Searching crystals of two elements for a target maximum zone-centre phonon frequency without LO shift

This search goes through 12 crystals of two elements to find one with a maximum zone-centre phonon frequency without LO shift of 83.08 cm⁻¹ within 20.00 cm⁻¹. Candidates are calculated one by one using PBEsol in VASP 6.6.1.

From earlier calculations we already know the mean nearest-neighbour distance of every candidate. The values are collected here:

| candidate | mean nearest-neighbour distance (Å) |
|---|---|
| Cu3Pt2 (P-3m1) | 2.46 |
| HfZn2 (cubic Laves) | 2.70 |
| LiAu (CsCl type) | 2.65 |
| InPb2 (I4/mmm) | 3.32 |
| SiS2 (P3_121) | 2.14 |
| CaC2 (P-1) | 1.69 |
| CdSe (rock salt) | 2.82 |
| RuSe2 (Pa-3) | 2.46 |
| InO (I4/mmm) | 2.20 |
| ZrW2 (cubic Laves) | 2.84 |
| Te8S (C2) | 2.77 |
| TaPd3 (Cu3Au type) | 2.77 |

Earlier results for crystals of two elements show that those with a larger mean nearest-neighbour distance mostly have a lower maximum zone-centre phonon frequency without LO shift. We use this to guide the choice. First we calculate Te8S and get 230.07 cm⁻¹. The value is above the target, so we go to a larger mean nearest-neighbour distance. ZrW2, with 2.84 Å, gives 267.32 cm⁻¹. The result for ZrW2 breaks the rule of thumb, a reminder that the mean nearest-neighbour distance is not the only factor. The search continues. Since the result is too high, the next candidate should have a larger mean nearest-neighbour distance. We take InPb2 (3.32 Å) and get 84.44 cm⁻¹. This is the crystal we were looking for, so the search stops here.